We want to find, among 10 crystals of space group P4/mmm, one with a formation energy of −3.385 eV/atom, give or take 0.100 eV/atom. Candidates are calculated one after another with MACE-MPA-0 in MACE. The table below lists the mean nearest-neighbour distance for each candidate, taken from earlier calculations.

| candidate | mean nearest-neighbour distance (Å) |
|---|---|
| NbCo2Cu | 2.5618 |
| Ti4NiRu5 | 2.6214 |
| Ca2RuPbO6 | 2.1647 |
| TaRu2Ge | 2.6666 |
| La2YAl3O9 | 2.0385 |
| TaWN2 | 2.2014 |
| Ti2NiMo | 2.6811 |
| RbHf2GaO6 | 2.0833 |
| La2MgTiO6 | 2.0891 |
| Ni2PdPt | 2.6301 |

In earlier work on crystals of space group P4/mmm, the formation energy has generally been higher where the mean nearest-neighbour distance is larger, so we pick candidates with that in mind. A first calculation, for TaRu2Ge, yields a formation energy of −0.343 eV/atom. Since the value is too high, a crystal with a smaller mean nearest-neighbour distance comes next. That is RbHf2GaO6, at 2.0833 Å, and it yields −2.808 eV/atom. This is above the target, so we move to a crystal with a smaller mean nearest-neighbour distance, namely La2YAl3O9 (2.0385 Å), which gives −3.417 eV/atom. This crystal is the one sought, which ends the search after three runs.